Screening films that contain cadmium for a target electron affinity

Out of 9 films that contain cadmium, I wanted one whose electron affinity came to 4.8 eV within 0.1 eV. I ran PBEsol calculations in SIESTA, one candidate after another.

Earlier calculations had given the mean nearest-neighbour distance for every candidate, listed below.

```
candidate       crystal structure    film  mean nearest-neighbour distance (Å)
CdS(110)              zinc blende  12.5 Å                               2.4972
CdSb(001)                    Pbca   8.7 Å                               2.8039
CdF2(110)                fluorite   7.7 Å                               2.2823
MgCdSe2(11-20)               P3m1   6.5 Å                               2.5728
ZnCdPF(11-20)               P-6m2   8.1 Å                               2.3255
Cd2TeSe(100)               P4/nmm   8.3 Å                               2.6530
ZnCdO2(11-20)                 R3m   6.9 Å                               1.9708
CdHgS2(11-20)                P3m1   4.2 Å                               2.4591
CdPdO2(110)                  Pmna   3.5 Å                               1.9978
```

For films that contain cadmium, a larger mean nearest-neighbour distance had mostly gone with a smaller electron affinity in earlier results. I chose candidates with that in mind.

1. The search began with MgCdSe2(11-20), for which I got 3.7 eV.
2. The result fell short, so the next pick was CdPdO2(110), which has a smaller mean nearest-neighbour distance (1.9978 Å). That gave 4.9 eV.

That matched the target of 4.8 eV within the tolerance, which made this crystal the answer.